### Which biaxial strain in the (010) plane sets the mean nearest-neighbour distance of NiPtGe (Pm) to a given value

The aim is the biaxial strain in the (010) plane at which NiPtGe (Pm) has a mean nearest-neighbour distance of 2.3969 Å (tolerance 0.0010 Å). Runs were done with PET-OMat-S in UPET. The setting can only take the values -1.6, -0.8, 0, +0.8 and +1.6 %.

First run, at 0 %: 2.4051 Å. The last value is too high, and stretching a crystal usually moves its atoms apart. The next setting is therefore -0.8 %, with a result of 2.3999 Å.

Fitting a line through the last two results puts the target near -1.26 %. I ran the nearest setting, -1.6 %: 2.3936 Å. No setting hits the target. -1.6 % and -0.8 % are neighbours and bracket 2.3969 Å, but neither result is within the tolerance. The closest is -0.8 %, at 2.3999 Å. Linear interpolation between the two puts the target at about -1.18 %.